Finding the biaxial strain in the (001) plane that gives Co2NiPt (P4/mmm) a chosen Fermi velocity

This section looks for the biaxial strain in the (001) plane that gives Co2NiPt (P4/mmm) a Fermi velocity of 3.37 ×10⁵ m/s, allowing a tolerance of 0.01 ×10⁵ m/s. The calculations were carried out with PBEsol in FLEUR. Because the available runs cover just -2.4, -1.6, -0.8 and 0 %, the question can only be answered to the resolution of these settings.

The search began with a run at 0 %, giving 3.32 ×10⁵ m/s. The first run used the setting at one end of the available range, and the value it gave was too low. This meant that only the settings on one side of it were left to try, so the next run used -1.6 %, which gave 3.44 ×10⁵ m/s. A linear estimate based on the last two runs gives about -0.67 %. The nearest available setting is -0.8 %, and there the result is 3.38 ×10⁵ m/s. This is close enough to 3.37 ×10⁵ m/s to meet the tolerance, and so the search ended.

A summary of each run, in the sequence in which they were made, is given in the table below.

| strain (%) | mean Fermi velocity (×10⁵ m/s) |
|---|---|
| 0 | 3.32 |
| -1.6 | 3.44 |
| -0.8 | 3.38 |